The aim is to find, among 15 crystals of space group Pm that contain sulfur, one with a formation energy of -0.24 eV/atom to within 0.03 eV/atom. I compute the formation energy for one candidate at a time using PBEsol in Quantum ESPRESSO 7.5.

Earlier calculations give the mean nearest-neighbour distance for each candidate, as summarised below.

| candidate | mean nearest-neighbour distance (Å) |
|---|---|
| RbAuH2S2 | 1.8313 |
| Nb2AlCoS2 | 2.3114 |
| ZnCd3S4 | 2.4230 |
| Cd2Hg8TeSeS8 | 2.5556 |
| MgZn2CdS4 | 2.3578 |
| CdZnS2 | 2.3789 |
| ZnHgSeSO8 | 1.6720 |
| Hg4TeSe2S | 2.6180 |
| In4TeSeS2 | 2.6031 |
| Al4TeSeS2 | 2.3631 |
| Zn4TeSe2S | 2.4001 |
| Cd2Hg2Te3S | 2.6787 |
| Ga4TeSeS2 | 2.3774 |
| Ba3PbS4O12 | 1.7645 |
| Zn4SeS3 | 2.3298 |

Earlier results for crystals of space group Pm that contain sulfur show that those with a larger mean nearest-neighbour distance mostly have a higher formation energy. I use this trend to guide the choice of the next candidate. I begin with Nb2AlCoS2 and find a formation energy of -0.74 eV/atom. Too low. A crystal with a larger mean nearest-neighbour distance comes next, namely Cd2Hg2Te3S at 2.6787 Å, which gives -0.25 eV/atom. The value agrees with -0.24 eV/atom within the tolerance, so this crystal is the answer to the search.